### Maximum zone-centre phonon frequency without LO shift of Si2N2O (Cmc2_1) as a function of pressure

Task: find the pressure at which Si2N2O (Cmc2_1) has a maximum zone-centre phonon frequency without LO shift of 1059.19 cm⁻¹ (tolerance 0.50 cm⁻¹). Method: PBEsol, in VASP. Restriction: the setting is limited to 0, 1.5, 3 and 6 GPa.

First result, at 6 GPa, is 1069.15 cm⁻¹.

Since the first run already sat at an end of the range and came out too high, every remaining candidate lies on one side of it. Next: 1.5 GPa. Result: 1064.18 cm⁻¹.

Since the last step did not go far enough, the next run is further on, at 0 GPa. Result: 1059.28 cm⁻¹.

That meets the target of 1059.19 cm⁻¹ within the tolerance, so no further run is needed.